Calculations with PBEsol in VASP were run on one candidate at a time to find which of 10 crystals of three elements had a longitudinal speed of sound of 7.68 km/s, within 0.20 km/s.

For each candidate, mean nearest-neighbour distance was available from earlier calculations and is shown here.

| candidate | structure | mean nearest-neighbour distance (Å) |
|---|---|---|
| K4IF3 | Pm-3m | 3.04 |
| ZrSiO4 | I-4m2 | 1.83 |
| TiNb2B6 | R-3m | 1.97 |
| RuMoSi | half-Heusler | 2.49 |
| Si3SnC2 | P321 | 1.91 |
| Be4Se3S | P-43m | 2.16 |
| Al4PN3 | Cm | 1.96 |
| ScInN2 | Pmn2_1 | 2.10 |
| AlIn5P6 | P-4m2 | 2.50 |
| Ba4S3O | Pm-3m | 3.09 |

Among crystals of three elements, a larger mean nearest-neighbour distance had mostly gone with a lower longitudinal speed of sound in earlier results, and the choice was guided by this. The first calculation, for AlIn5P6, gave 5.09 km/s. The value was too low. The search moved to a smaller mean nearest-neighbour distance with Si3SnC2 (1.91 Å), which gave 7.74 km/s. This crystal was accepted as the one sought, which ended the search.